Matching a target volume per atom among crystals of space group Pmm2 that contain platinum

Among 10 crystals of space group Pmm2 that contain platinum, a crystal with a volume per atom of 11.4 Å³, within 0.6 Å³, was sought. Candidates were calculated one after another with PET-OMat-S in UPET 0.3.1.

The table below gave the known mean atomic mass of each candidate.

| candidate | mean atomic mass (u) |
|---|---|
| MnFe2Ni8Pt | 69.3 |
| FeCoNi3Pt3 | 109.5 |
| Fe3NiPdPt | 88.0 |
| MnCo2Ni4Pt | 75.3 |
| CoPtSi2 | 77.5 |
| BaSrAl2Pt2 | 111.5 |
| Fe2CoPt2Ru3 | 108.0 |
| Ti2PdPtSiGe | 83.0 |
| Fe2CoNi3Pt2 | 92.1 |
| KLaPt2Sb2 | 135.3 |

The choice of candidates followed earlier results for crystals of space group Pmm2 that contain platinum, in which a higher mean atomic mass mostly came with a larger volume per atom. The search started with BaSrAl2Pt2, for which the result was 26.4 Å³. A result that high called for a lower mean atomic mass. The next candidate, MnFe2Ni8Pt, with a mean atomic mass of 69.3 u, gave 11.6 Å³. With this result, the crystal that had been sought was found after two runs.